**Crystals of four elements: selection by minimum direct gap**

The search covers 11 crystals of four elements, with the goal of a minimum direct gap of 3.8 eV to within 0.1 eV. Candidates are calculated one by one with PBEsol as implemented in VASP. From earlier calculations, the formation energy is known for every candidate. The values are shown below.

```
candidate            formation energy (eV/atom)
MgPb4TeSe4 (R3m)                         -0.608
Ba2LaTaO6 (R-3)                          -3.181
HfCd4SnO8 (P2/m)                         -1.777
Na4Mg2SeS3 (Fmm2)                        -1.095
Mg6Te2SeS3 (Pmm2)                        -1.149
Mg3Zn3Cd2Se8 (Cmm2)                      -0.834
YScBi2O6 (R3)                            -2.408
Cd3HgSe2S2 (P3m1)                        -0.471
ScAl2GaN4 (R-3m)                         -1.214
TiGeSn2O8 (P-1)                          -2.086
La2MgSiO6 (R-3)                          -3.306
```

Earlier results for crystals of four elements show that those with a higher formation energy mostly have a smaller minimum direct gap. This guides the choice of candidates.

The first calculation is made for TiGeSn2O8 and yields 2.1 eV. The value falls short of the target. The next choice is La2MgSiO6, which has a lower formation energy of -3.306 eV/atom, and the calculation gives 4.2 eV. A straight line fitted to the previous two results reaches the target at a formation energy of about -3.074 eV/atom. Of those not yet calculated, Ba2LaTaO6 (-3.181 eV/atom) comes nearest and yields 3.8 eV. This is close enough to the target of 3.8 eV, and the search among the crystals ends here.